Search over strain along [001] under uniaxial stress for a set minimum direct gap in PbTiO3 (P4mm)

The target is a minimum direct gap of 4.327 eV for PbTiO3 (P4mm), with a tolerance of 0.020 eV. The setting varied is strain along [001] under uniaxial stress. Each run is a PBE0 calculation in VASP. Structures were relaxed beforehand with PBEsol. Runs are available only at -4.5, -3, -1.5 and 0 %.

The first run, at -3 %, gives 4.161 eV.

This falls short of the target. To learn which way the value moves, the next run is at -1.5 %. The result is 4.322 eV. The result meets the target within the tolerance. No further runs are needed.